Tuning the mean nearest-neighbour distance of InN (rock salt) through the biaxial strain in the (001) plane

Which biaxial strain in the (001) plane gives InN (rock salt) a mean nearest-neighbour distance of 2.286 Å? We accept any result within 0.003 Å. To find out, we run MS2 calculations in VASP. Keep in mind that only a few settings are available. They are -2.25, -1.5, -0.75 and 0 %.

We begin at −0.75 %. The first run gives 2.303 Å. The current value is too high. Here the physics helps, since stretching a crystal usually moves its atoms apart. The next setting is therefore −2.25 %. It gives 2.268 Å. Draw a straight line through the last two runs. It reaches the target at about −1.48 %. The nearest available setting is −1.5 %, which gives 2.286 Å. This value lies within the tolerance. The search ends after three runs.